The refractive index at 589 nm with excitons of MgSe (NiAs type) is calculated at several values of share of Se replaced by S with HSE06+BSE in VASP 6.6.1, until it reaches 2.75 to within 0.01. Structural relaxation was carried out separately, with r2SCAN, before these values were calculated. The settings open to calculation are limited to 0, 16.7, 66.7, 83.3 and 100 %.

Starting at 66.7 %, the result is 2.60.

The value is below the target. One run alone does not indicate the direction, so a second is made at 16.7 %, giving 2.75. That is close enough to the target of 2.75, and the search stops after two runs.